The aim was to find, among 12 crystals that contain zirconium, a crystal whose formation energy is -1.9539 eV/atom to within 0.1000 eV/atom. Each candidate was calculated separately using r2SCAN in VASP.

From earlier calculations, the mean nearest-neighbour distance is already available for all candidates:

| candidate | structure | mean nearest-neighbour distance (Å) |
|---|---|---|
| ZrNiSi2 | Pmc2_1 | 2.442 |
| ZrTiO4 | P-4m2 | 1.987 |
| KLaZr2O6 | Pmm2 | 2.191 |
| ZrHf5N6 | P2/m | 2.242 |
| ZrSi | Pnma | 2.601 |
| Zr6FeTe2 | P-62m | 2.808 |
| ZrNi | CsCl type | 2.765 |
| Ca2ZrTiO6 | P4/mmm | 2.113 |
| ZrRuSb | P31m | 2.711 |
| Zr3Ta3NiGe2 | P-62m | 2.684 |
| ZrHf2TiO8 | Cmmm | 2.021 |
| Zr2HfN3 | C2/m | 2.252 |

For crystals that contain zirconium, previous results indicate that the mean nearest-neighbour distance and the formation energy tend to rise together: where the mean nearest-neighbour distance is larger, the formation energy is mostly higher as well. This informs the order of candidates.

Starting with Ca2ZrTiO6, the result is -3.4118 eV/atom.

Since the result is below the target, I chose a crystal with a larger mean nearest-neighbour distance, namely ZrNiSi2 (2.442 Å), which gave -0.4010 eV/atom.

A linear estimate from the last two results points to a mean nearest-neighbour distance near 2.272 Å. The closest remaining candidate is Zr2HfN3, at 2.252 Å, which gives -1.9952 eV/atom.

The result agrees with -1.9539 eV/atom, which identifies this crystal as the one sought.